### Worked example: which share of Sn replaced by Hf yields the wanted formation energy for SnO2 (Pbcn)

The formation energy of SnO2 (Pbcn) depends on the share of Sn replaced by Hf. We look for the share of Sn replaced by Hf at which it equals -2.24 eV/atom, within 0.10 eV/atom. All runs use MACE-MPA-0 in MACE 0.3.16. Only the settings 0, 25, 50, 75 and 100 % are available for the calculations.

A first calculation at 100 % yields -3.72 eV/atom.

A first result below the target at the outermost setting leaves only one direction open. The search therefore turns to 50 % and finds -2.73 eV/atom.

A linear estimate from the last two runs gives about 25 %. The nearest setting we can use is 25 %. There the value is -2.27 eV/atom.

The value matches the target within the tolerance. The search is complete after three runs.

The next table summarizes the runs described so far. They are listed in the order in which they were carried out.

```
share replaced (%)  formation energy (eV/atom)
100                                      -3.72
50                                       -2.73
25                                       -2.27
```